Among 11 crystals that contain silicon, one with a bulk modulus of 106 GPa (within 5 GPa) is sought. Candidates are calculated one after the other with SevenNet-l3i5 in SevenNet 0.13.0. The following table lists the previously calculated volume per atom of each candidate.

```
candidate   structure  volume per atom (Å³)
VCo2Ni2Si3         Pm                11.636
TaNbSi4          Amm2                15.225
SiGeSn2          P3m1                28.286
MgSi2SnO7          C2                11.638
ZrMoSi4            P2                15.012
CuAgSi4P6          Cm                18.578
Co2NiRuSi8     P4/mmm                13.464
ZrAgSiAs       P4/nmm                17.991
TiSiO4         Pmn2_1                 9.348
Ti3V3Si2C4       P3m1                11.267
NiIr3Si3Ge         Pm                14.295
```

Since earlier results for crystals that contain silicon show that a lower bulk modulus is mostly found together with a larger volume per atom, the candidates were chosen accordingly.

The search begins with SiGeSn2. Its bulk modulus comes out as 54 GPa. To bring the result up, CuAgSi4P6 was tried, having a smaller volume per atom of 18.578 Å³. It gives 79 GPa. Too low a value is obtained, so the search moves to a smaller volume per atom. TaNbSi4, at 15.225 Å³, gives 173 GPa. A linear estimate from the last two results places the target near a volume per atom of 17.615 Å³. The closest remaining candidate is ZrAgSiAs, at 17.991 Å³, which gives 109 GPa. This crystal meets the tolerance and is the one that was looked for.